## Screening crystals that contain tin for a prescribed transverse speed of sound

Among 11 crystals that contain tin, we look for one with a transverse speed of sound of 1.997 km/s within 0.060 km/s. The transverse speed of sound is calculated for one candidate at a time with SevenNet-0 in SevenNet 0.13.0. For each candidate, the mean nearest-neighbour distance has been calculated before. These values are summarised in the table that follows.

| candidate | structure | mean nearest-neighbour distance (Å) |
|---|---|---|
| Cs4Sn3PbF12 | Im-3m | 2.6012 |
| Ca6SnPbO2 | Fm-3m | 2.6314 |
| CdSnP2 | Amm2 | 2.5271 |
| CuSi2SnO6 | C2/c | 1.7205 |
| ZrNiSn | half-Heusler | 2.6679 |
| GeSn5N8 | Pm | 1.9990 |
| Si2Ge3Sn | Imm2 | 2.4700 |
| BaHf2SnO6 | P4/mmm | 2.2542 |
| SrSn3Te4 | Pm-3m | 3.2789 |
| MgZnSn4O10 | Amm2 | 2.0432 |
| BaCaSn2O6 | P4/mmm | 2.2212 |

The choice of candidates is guided by earlier results for crystals that contain tin. In these, the transverse speed of sound is mostly lower when the mean nearest-neighbour distance is larger. The first candidate is BaHf2SnO6, with a transverse speed of sound of 3.191 km/s. Since the value is too high, SrSn3Te4 is taken next for its larger mean nearest-neighbour distance of 3.2789 Å. The result is 1.831 km/s. Since the value is too low, ZrNiSn is taken next for its smaller mean nearest-neighbour distance of 2.6679 Å. The result is 1.985 km/s. At 1.985 km/s, ZrNiSn meets the target of 1.997 km/s, after three runs.